Isotropic strain required for a target shortest interatomic distance of LiF (rock salt)

At which isotropic strain does the shortest interatomic distance of LiF (rock salt) reach 2.074 Å, within 0.004 Å? Calculations with PBE in the unnamed code answer this. Settings other than -3, -2.5, -2, -1, -0.5, 0, +0.5, +1, +1.5, +2, +2.5 and +3 % are not available.

First run: 0 %, with 2.034 Å. The current value is too low. It is known that stretching the lattice lengthens the bonds, so the search moves to +1 % and obtains 2.054 Å.

By a straight line through the last two results, the target lies at about +2.00 %. Run at the nearest setting, +2 %: 2.075 Å. The target 2.074 Å is met within the tolerance, which ends the search after three runs.